To find out which pressure gives ZrTiSe4 (P-4m2) a lattice parameter c of 6.46 Å, within 0.01 Å, we carry out a series of PET-OMAD-S calculations in UPET 0.3.1. Calculations are available only at the following settings: 0, 1, 2 and 3 GPa.

A first calculation at 0 GPa yields 6.55 Å. With the result too high, we can rely on a simple physical fact: pressure usually shortens the lattice parameters. The setting that this suggests next is 1 GPa, and it gives 6.50 Å. From a linear estimate based on the last two runs, the target should be reached near 1.8 GPa. The closest setting we can use is 2 GPa, and it yields 6.47 Å. This is within the tolerance, so the search ends here after three runs.

The following table gathers the runs described in this section, arranged in the order in which they were performed.

| pressure (GPa) | c (Å) |
|---|---|
| 0 | 6.55 |
| 1 | 6.50 |
| 2 | 6.47 |